Searching crystals of space group Cmmm that contain oxygen for a chosen density

We search 9 crystals of space group Cmmm that contain oxygen for a density of 4.57 g/cm³, within 0.10 g/cm³, calculating one candidate at a time with PBEsol in CP2K. Below we list the mean atomic mass of the candidates, known beforehand.

```
candidate,mean atomic mass (u)
ZrHf2Pb3O9,81
Re2MoO9,51
TiSiO4,23
MoPbO4,61
Si3SnO8,28
VRuO4,36
Ru3WO8,51
IrRu3O8,52
TiNbO4,34
```

For crystals of space group Cmmm that contain oxygen, earlier results link a higher mean atomic mass to a higher density in most cases. We let this steer the search.

The first candidate is MoPbO4. It gives 6.95 g/cm³. Too high. A lower mean atomic mass should help, so we try VRuO4 (36 u) and get 6.00 g/cm³. The value is too high. Next comes TiSiO4, whose mean atomic mass of 23 u is lower, and it gives 4.22 g/cm³. The last two results, on a straight line, place the target at a mean atomic mass near 26 u. Si3SnO8 lies closest with 28 u and gives 5.06 g/cm³. After four runs, we stop the search. The rule and the results point to a mean atomic mass between 23 u and 28 u, and no candidate we have not yet tried lies in that window. TiSiO4 comes closest, with 4.22 g/cm³.